Calculations with LDA in CP2K serve to find the pressure at which the density of Al2SeS (R3m) equals 3.306 g/cm³ within 0.020 g/cm³. Runs could be performed at 0, 1.5, 3 and 4.5 GPa and at no other settings.

The search starts at 0 GPa, which gives 3.069 g/cm³.
Since pressure raises the density and the present value is too low, 3 GPa is the natural next setting. It yields 3.297 g/cm³.
The target of 3.306 g/cm³ is met at 3 GPa, where the value is 3.297 g/cm³.